For Mg2Si (antifluorite), we look for the strain along [111] under uniaxial stress that brings the Poisson's ratio to 0.1714, within 0.0005. Each run uses PBEsol in Quantum ESPRESSO 7.5. The settings we can actually compute are 0, +1, +2 and +3 %, and that is the full list.

We start at 0 % and get 0.1749.

Starting at an end of the range, we get a value that is too high. That leaves one direction to search in. +1 % comes next and gives 0.1717. Close enough: the result sits within the tolerance, so the search ends here.